Calculations with the unnamed plane-wave code at the B3LYP level are applied to 11 point defects in crystals that contain oxygen, one at a time, to find a crystal whose change in volume per atom is 2.8 % within 0.4 %. Previous calculations have established the distance to the site's neighbours for each candidate, and the table that follows gathers these results.

```json
[
  {"candidate": "SrSc2O4", "crystal structure": "Cmcm", "defect": "Bi-doped, cell of 42 atoms", "mean distance to neighbours (Å)": 2.3563},
  {"candidate": "SnO2", "crystal structure": "Pa-3", "defect": "Mn-doped, cell of 48 atoms", "mean distance to neighbours (Å)": 1.9665},
  {"candidate": "SrTiO3", "crystal structure": "I4/mcm", "defect": "Se-doped, cell of 40 atoms", "mean distance to neighbours (Å)": 2.3690},
  {"candidate": "Sr2GeO4", "crystal structure": "Ama2", "defect": "Ba-doped, cell of 28 atoms", "mean distance to neighbours (Å)": 2.5746},
  {"candidate": "Ca3SnO", "crystal structure": "Pm-3m", "defect": "Ge-doped, cell of 40 atoms", "mean distance to neighbours (Å)": 3.3946},
  {"candidate": "MgGeO3", "crystal structure": "R-3", "defect": "Au-doped, cell of 40 atoms", "mean distance to neighbours (Å)": 2.2901},
  {"candidate": "Al4Bi2O9", "crystal structure": "Pbam", "defect": "S-doped, cell of 30 atoms", "mean distance to neighbours (Å)": 2.3160},
  {"candidate": "Ca3SiO", "crystal structure": "Imma", "defect": "25% S", "mean distance to neighbours (Å)": 2.6841},
  {"candidate": "TiO2", "crystal structure": "Pnma", "defect": "W-doped, cell of 24 atoms", "mean distance to neighbours (Å)": 2.0159},
  {"candidate": "In2Ge2O7", "crystal structure": "Fd-3m", "defect": "Si-doped, cell of 44 atoms", "mean distance to neighbours (Å)": 1.8071},
  {"candidate": "GaInO3", "crystal structure": "P6_3/mmc", "defect": "25% Al", "mean distance to neighbours (Å)": 1.9029}
]
```

For point defects in crystals that contain oxygen, earlier results show that the distance to the site's neighbours and the change in volume per atom mostly rise together, with a larger distance to the site's neighbours usually coinciding with a larger change in volume per atom, and the search made use of this.

Calculated first, S-doped Al4Bi2O9 has a change in volume per atom of 4.5 %. The value lies above the target, which points to a candidate whose distance to the site's neighbours is smaller. For W-doped TiO2, with 2.0159 Å, the result is 1.7 %. A straight line through the last two points indicates a distance to the site's neighbours of about 2.1338 Å, and Au-doped MgGeO3, whose distance to the site's neighbours of 2.2901 Å is the nearest among the rest, returns 2.9 %. The crystal thus satisfies the requirement, and the search concluded after three runs.